### Band gap of NaCNO (R3m) as a function of pressure

Sought: the pressure that gives NaCNO (R3m) a band gap of 6.03 eV, within 0.01 eV. All runs were made with HSE06@PBE in GPAW 26.7.0. The structures used here were obtained beforehand by relaxation with r2SCAN. No settings other than 0, 2, 4 and 8 GPa were considered in the calculations.

The value obtained in the first run, at 0 GPa, is 5.95 eV.

The extreme setting used first gave too low a value. Consequently, only the settings on one side were left to be tried, and the run with 2 GPa followed, yielding 6.03 eV.

This value lies within the tolerance, so the search was concluded after two runs.